## A screen of crystals of space group P-4m2 for a chosen density

The task: find, among 15 crystals of space group P-4m2, one with a density of 6.42 g/cm³, to within 0.10 g/cm³. Each candidate is calculated separately with SCAN+rVV10 in VASP 6.6.1.

The mean atomic mass is already known for each candidate. The table lists it.

| candidate | mean atomic mass (u) |
|---|---|
| NaIn3Sb2Te2 | 108.27 |
| In3AgSb2Te2 | 118.88 |
| In3AuSb2Te2 | 130.02 |
| In2BiSb | 140.09 |
| Al3CuP2Se2 | 45.55 |
| Zn3HgSe4 | 89.08 |
| In2BiAs | 128.39 |
| Al3CuP2Te2 | 57.70 |
| Zn3CdSe4 | 78.05 |
| ScInN2 | 46.95 |
| Cd2TeS | 96.12 |
| Al3CuAs2Te2 | 68.69 |
| GaBN2 | 27.14 |
| Al3CuAs2S2 | 44.81 |
| Hg2SeS | 128.05 |

Earlier results for crystals of space group P-4m2 show that a higher mean atomic mass mostly goes with a higher density. This guides the choice.

First candidate: Al3CuP2Se2. Result: 3.64 g/cm³. This is too low. So the next crystal should have a higher mean atomic mass. We take In2BiSb, with mean atomic mass 140.09 u. It gives 6.46 g/cm³. This is the crystal we wanted. It took two runs.